Sought is the strain along [100] under uniaxial stress at which MgPbS2 (Pmmn) has a mean nearest-neighbour distance of 2.6723 Å, within 0.0020 Å. Calculations with PBEsol in Quantum ESPRESSO 7.5 are used. Runs are restricted to -2, -1, 0, +1 and +2 %, and no other settings can be used.

A first run is made at 0 %, giving 2.6578 Å.

It is known that stretching a crystal usually moves its atoms apart. With the current value too low, +1 % was therefore chosen next, and 2.6648 Å was obtained.

The linear estimate based on the last two runs is +2.1 %. Taking the nearest available setting, +2 %, yields 2.6716 Å.

The target is met at +2 % with 2.6716 Å. In all, three runs were made.